# Finding a crystal with a chosen electron affinity among films that contain silicon

Which of 11 films that contain silicon has an electron affinity of 3.51 eV, within 0.06 eV? We calculate the electron affinity for one candidate at a time. Each run uses AM05 in SIESTA. The atomic positions and cells had already been relaxed with PBEsol.

Earlier calculations give the band gap of every candidate. These values are listed below.

```json
[
  {"candidate": "ZnSiN2(100)", "crystal structure": "Pna2_1", "film": "7.9 Å", "band gap (eV)": 2.2},
  {"candidate": "Si3Ge2(001)", "crystal structure": "C2/m", "film": "16.0 Å, H-capped", "band gap (eV)": 1.0},
  {"candidate": "SiGe(001)", "crystal structure": "C2/c", "film": "11.1 Å, H-capped", "band gap (eV)": 1.2},
  {"candidate": "MgSiN2(100)", "crystal structure": "Pna2_1", "film": "13.2 Å", "band gap (eV)": 2.3},
  {"candidate": "Lu2Si2O7(110)", "crystal structure": "C2/m", "film": "5.3 Å", "band gap (eV)": 3.7},
  {"candidate": "CdSiCS(11-20)", "crystal structure": "P3m1", "film": "6.7 Å", "band gap (eV)": 1.0},
  {"candidate": "SiSn(010)", "crystal structure": "Cm", "film": "4.2 Å, H-capped", "band gap (eV)": 1.9},
  {"candidate": "Si3N4(0001)", "crystal structure": "P6_3/m", "film": "5.8 Å", "band gap (eV)": 2.3},
  {"candidate": "SiGeAs2O(010)", "crystal structure": "Cc", "film": "6.3 Å", "band gap (eV)": 0.9},
  {"candidate": "Si2Sn(101)", "crystal structure": "I4_1/amd", "film": "12.0 Å, H-capped", "band gap (eV)": 0.6},
  {"candidate": "Si3Ge2C(11-20)", "crystal structure": "P3m1", "film": "3.6 Å", "band gap (eV)": 0.5}
]
```

For films that contain silicon, earlier results link two properties. A larger band gap mostly comes with a smaller electron affinity. We pick candidates with this in mind. First comes MgSiN2(100). The calculated electron affinity is 2.23 eV. The result is below the target. The next candidate should have a smaller band gap. We take Si3Ge2C(11-20), whose band gap is 0.5 eV. It gives 4.25 eV. The last two results give a linear estimate. The target should lie at a band gap of about 1.2 eV. Among those left, SiGe(001) is closest at 1.2 eV. It yields 3.53 eV. The tolerance is met. We have found the crystal we were looking for.